## Finding a crystal with a wanted density among crystals of two elements

In this example, the question is which of 10 crystals of two elements has a density of 5.626 g/cm³, within 0.300 g/cm³. We calculate the density for one candidate at a time, using SevenNet-0 in SevenNet.

To guide the choice, the table below gives the known mean atomic mass for every candidate.

| candidate | structure | mean atomic mass (u) |
|---|---|---|
| TiCu | C2/m | 55.7 |
| W5Ge3 | P6_3/mcm | 142.1 |
| Ir3Ru | Imm2 | 169.4 |
| Co2Au | I4/mmm | 104.9 |
| MnAu | CsCl type | 126.0 |
| PtSi | CsCl type | 111.6 |
| Co2P | antifluorite | 49.6 |
| ZnO | zinc blende | 40.7 |
| V2Ga5 | P4/mbm | 64.4 |
| HoBi | rock salt | 187.0 |

Among crystals of two elements, those with a higher mean atomic mass have mostly shown a higher density in earlier results. That rule guides the choice here.

First on the list is W5Ge3, which gives a density of 15.036 g/cm³. Because the result is too high, we choose ZnO, whose mean atomic mass of 40.7 u is lower. Its result is 5.442 g/cm³. This crystal matches the target, which ends the search after two runs.